This search asks which of 11 crystals that contain lead has a minimum direct gap of 0.40 eV, within 0.09 eV. We calculate the minimum direct gap with LDA (VWN) in FLEUR, one candidate at a time. A prior relaxation with r2SCAN provides the crystal structures for these calculations.

Each candidate comes with a known mean atomic mass, listed below.

```
candidate                   mean atomic mass (u)
Zn2Pb2SeS3 (P3m1)                          90.04
CsPbBr3 (cubic perovskite)                115.96
HfSnPb2O6 (P4mm)                           80.76
HfAl2PbO6 (P4/mmm)                         53.56
Pb5Se4S (Immm)                            138.39
SnPb3Te4 (P4/mmm)                         156.34
TaAlPb2O6 (P4/mmm)                         71.83
PbZrO3 (P4mm)                              69.28
Pb2SeS (P4/nmm)                           131.36
Pb6SeS5 (C2/m)                            123.54
CsPbF3 (cubic perovskite)                  79.42
```

This trend holds for crystals that contain lead in earlier results: as the mean atomic mass gets higher, the minimum direct gap mostly gets smaller. It guides which candidate comes next.

We start with TaAlPb2O6, whose minimum direct gap comes out as 1.44 eV. Too high, so we choose CsPbBr3, whose mean atomic mass is higher at 115.96 u. Its result is 1.53 eV. Contrary to the rule of thumb, CsPbBr3 moves the result away from the target, so the mean atomic mass does not tell the whole story. Since the value is too high, we move to a higher mean atomic mass and calculate SnPb3Te4 (156.34 u), which yields 0.35 eV. With this result inside the tolerance, the search is complete.